Which pressure gives In4As3P (R3m) a mean nearest-neighbour distance of 2.549 Å, to within 0.003 Å? Calculations with PET-OMAD-S in UPET 0.3.1 are used to find out. Consider only 0, 1, 2 and 4 GPa, since runs at any other setting are not possible here.

At 0 GPa, the calculation yields 2.601 Å. The value so far is too high. Since pressure usually brings the atoms closer together, the next setting is 1 GPa. It gives 2.586 Å.

The line through the two most recent results meets the target at roughly 3.5 GPa. Rounded to an available setting, this is 4 GPa, giving 2.549 Å. The value 2.549 Å at 4 GPa satisfies the condition. The search ends after three runs.